Which of 13 crystals of space group I-4 that contain oxygen has a band gap of 5.7 eV, within 0.2 eV? To find out, we run GLLB-SC calculations in GPAW, one candidate per run. Before any of these calculations, the crystal structures had been relaxed with PBEsol, which is another method.

Here is the mean atomic mass of each candidate, which is already known:

```json
[
  {"candidate": "AlPO4", "mean atomic mass (u)": 20},
  {"candidate": "LiZnPO4", "mean atomic mass (u)": 24},
  {"candidate": "GaPO4", "mean atomic mass (u)": 27},
  {"candidate": "ZrHfGe2O8", "mean atomic mass (u)": 45},
  {"candidate": "MgSO4", "mean atomic mass (u)": 20},
  {"candidate": "ZrHf2TiO8", "mean atomic mass (u)": 52},
  {"candidate": "BPO4", "mean atomic mass (u)": 18},
  {"candidate": "ZrHfSi2O8", "mean atomic mass (u)": 38},
  {"candidate": "Y2WSiO8", "mean atomic mass (u)": 43},
  {"candidate": "Zr2HfGeO8", "mean atomic mass (u)": 47},
  {"candidate": "SiPbO4", "mean atomic mass (u)": 50},
  {"candidate": "Zr2HfTiO8", "mean atomic mass (u)": 45},
  {"candidate": "SnSiO4", "mean atomic mass (u)": 35}
]
```

Earlier results for crystals of space group I-4 that contain oxygen show that those with a higher mean atomic mass mostly have a smaller band gap, so we use that to choose. First up is AlPO4, at 10.3 eV. That is too high, so a crystal with a higher mean atomic mass comes next: ZrHfGe2O8, with a mean atomic mass of 45 u. It gives 6.9 eV. The value is too high. A crystal with a higher mean atomic mass is taken next, ZrHf2TiO8 (52 u), and gives 5.7 eV. That matches 5.7 eV, so the search ends here after three runs.